## Finding the biaxial strain in the (110) plane that gives MgAuPd6 (P4/mmm) the mean nearest-neighbour distance we want

At which biaxial strain in the (110) plane does MgAuPd6 (P4/mmm) reach a mean nearest-neighbour distance of 2.6748 Å, within 0.0040 Å? We answer that by running PET-OMAD-S calculations in UPET. The runs are limited to 0, +1.5, +3 and +4.5 %, with nothing in between.

We start at +1.5 % and get 2.7271 Å. The value is above the target, but one run doesn't tell us which way to move. At 0 % we get 2.7590 Å.

A linear estimate based on the last two runs says about +4.0 %. The nearest setting we have is +4.5 %, giving 2.6758 Å. So we're within the tolerance, and that ends the search.